### The density of BaSrNb2O6 (Fm-3m) as a function of biaxial strain in the (001) plane

For BaSrNb2O6 (Fm-3m), the task is to locate the biaxial strain in the (001) plane that gives a density of 6.255 g/cm³, with a tolerance of 0.010 g/cm³. The runs are done with PBE in VASP. It is worth keeping in mind that the runs are limited to a fixed set of settings, namely -2.25, -1.5, -0.75 and 0 %.

The search begins at 0 %, where the value is 6.122 g/cm³. As stretching a crystal usually lowers its density, and the present value is too low, the search moves towards -1.5 %. With this setting we obtain 6.256 g/cm³. This agrees with the target within the tolerance, which concludes the search. An interpolation between the runs suggests that the value would be exactly 6.255 g/cm³ at about -1.489 %.